The question was which of 10 crystals of two elements had a maximum zone-centre phonon frequency without LO shift of 300.3 cm⁻¹, within 10.0 cm⁻¹. We calculated the maximum zone-centre phonon frequency without LO shift one candidate at a time, with rev-vdW-DF2 in CP2K.

Here is the mean nearest-neighbour distance for each candidate, as known from earlier calculations.

```
candidate,structure,mean nearest-neighbour distance (Å)
NbGe,zinc blende,2.54
ZrN,NiAs type,2.33
HgSe,P3_221,2.60
BaO,P6_3/mmc,2.65
VC,rock salt,2.08
SiGe7,P-4m2,2.48
Ta2Si,antifluorite,2.61
NbN,WC type,2.24
YSb,rock salt,3.10
TaAl,Cmmm,2.82
```

Among crystals of two elements, earlier results showed a larger mean nearest-neighbour distance mostly going with a lower maximum zone-centre phonon frequency without LO shift, and that guided which candidate we picked.

Our first calculation was for SiGe7 and gave a maximum zone-centre phonon frequency without LO shift of 369.1 cm⁻¹.

To bring the value down, the next pick had a larger mean nearest-neighbour distance. It was Ta2Si, whose mean nearest-neighbour distance was 2.61 Å, and the result was 358.8 cm⁻¹.

That was too high, so the next crystal had a larger mean nearest-neighbour distance. It was TaAl, with 2.82 Å, and it gave 302.2 cm⁻¹.

So this was the crystal we had been looking for.